### Which of the crystals of space group Amm2 that contain phosphorus has the wanted formation energy

The aim is to find, among 11 crystals of space group Amm2 that contain phosphorus, one with a formation energy of -0.33 eV/atom, within 0.03 eV/atom. Candidates are calculated one by one with SevenNet-0 in SevenNet. Each candidate's volume per atom is already known from earlier calculations, as listed below.

<table>
<tr><th>candidate</th><th>volume per atom (Å³)</th></tr>
<tr><td>In4SbP3</td><td>28.85</td></tr>
<tr><td>Au2PbAsP</td><td>23.98</td></tr>
<tr><td>Sr2Pd4BiAsP2</td><td>21.08</td></tr>
<tr><td>Ga3InP4</td><td>22.21</td></tr>
<tr><td>Ga4As3P</td><td>22.94</td></tr>
<tr><td>In4As3P</td><td>28.68</td></tr>
<tr><td>ScBP2</td><td>15.61</td></tr>
<tr><td>TaNbWP3</td><td>15.44</td></tr>
<tr><td>Al4As3P</td><td>22.79</td></tr>
<tr><td>Al2InBSb3P</td><td>25.49</td></tr>
<tr><td>FeNi2MoP2</td><td>11.77</td></tr>
</table>

In earlier results for crystals of space group Amm2 that contain phosphorus, volume per atom and formation energy mostly rise together. A candidate with a larger volume per atom is therefore expected to have a higher formation energy.

Sr2Pd4BiAsP2 comes first. Its formation energy is -0.76 eV/atom. That is too low, so the next candidate has a larger volume per atom: In4SbP3, at 28.85 Å³. It gives -0.15 eV/atom. Linear estimate: a volume per atom of about 26.56 Å³. Nearest remaining candidate: Al2InBSb3P, at 25.49 Å³. Result: 0.01 eV/atom. Contrary to the guide, Al2InBSb3P moves the result away from the target. Other factors besides the volume per atom matter here. The search continues. Since the value is too high, Ga3InP4 is tried next for its smaller volume per atom of 22.21 Å³. It gives -0.35 eV/atom. The result lies within the tolerance, so this is the crystal being sought.